This report covers a search for the biaxial strain in the (001) plane that gives MgTi11Si8 (P4/m) a mean nearest-neighbour distance of 2.534 Å within 0.002 Å, based on PBE calculations in GPAW 26.7.0. Runs can only be made at the following settings: -1.6, -0.8, 0, +0.8 and +1.6 %.

At +0.8 %, the first calculation yields 2.522 Å. The result so far is too low, and stretching a crystal usually moves its atoms apart. On that basis the search continues with +1.6 %, which returns 2.533 Å. That meets the target of 2.534 Å within the set tolerance, so no further runs are needed.